We looked for the pressure that brings the lattice parameter a of Ba2CaTeO6 (Fm-3m) to 8.41 Å (tolerance 0.01 Å), calculating with PBE in the unnamed code. Calculations can only be run at the following settings: 0, 3, 6 and 12 GPa.

At 0 GPa the result is 8.49 Å. So far the result is too high, and pressure usually shortens the lattice parameters. That points to 6 GPa, which gives 8.34 Å. From the last two runs, a linear estimate gives roughly 3.2 GPa. The run at 3 GPa, the closest available, yields 8.41 Å. This is close enough to 8.41 Å, and the search ends after three runs.